For NiSi (Pnma), we search for the pressure that gives a volume per atom of 11.51 Å³ within 0.03 Å³, using PBEsol in Quantum ESPRESSO 7.5. The data set contains runs at 0, 2.5, 5 and 10 GPa only.

We start at 0 GPa and obtain 11.79 Å³. The current value is too high, and pressure lowers the volume per atom. The search therefore continues with 5 GPa, where it finds 11.50 Å³. That matches the target of 11.51 Å³ within the tolerance, and the search ends after two runs. By interpolation, the value would be exactly 11.51 Å³ at about 4.83 GPa.